Which of these 10 crystals of space group Cmcm has a mean nearest-neighbour distance of 1.8535 Å, give or take 0.0300 Å? We go through them one by one, computing the mean nearest-neighbour distance with r2SCAN in the unnamed code. We already know the mean atomic mass of all the candidates:

| candidate | mean atomic mass (u) |
|---|---|
| TiGe2 | 64.4 |
| SrMgO2 | 36.0 |
| SrBiIO2 | 91.1 |
| Li2Al | 13.6 |
| Zr3N2O3 | 43.7 |
| NaMgPO3 | 21.0 |
| Nb3Mo | 93.7 |
| Cs2InAgBr3Cl3 | 83.5 |
| TiNi | 53.3 |
| V3Ru | 63.5 |

Earlier results for crystals of space group Cmcm show that a higher mean atomic mass mostly goes with a larger mean nearest-neighbour distance, and we use that to pick the next candidate.

1. Beginning with SrBiIO2, we get a mean nearest-neighbour distance of 2.5409 Å.
2. The value lies above the target. A crystal with a lower mean atomic mass should help, so NaMgPO3 (21.0 u) is next, giving 1.8631 Å.

With that result, close to 1.8535 Å, this crystal is the one the search was looking for.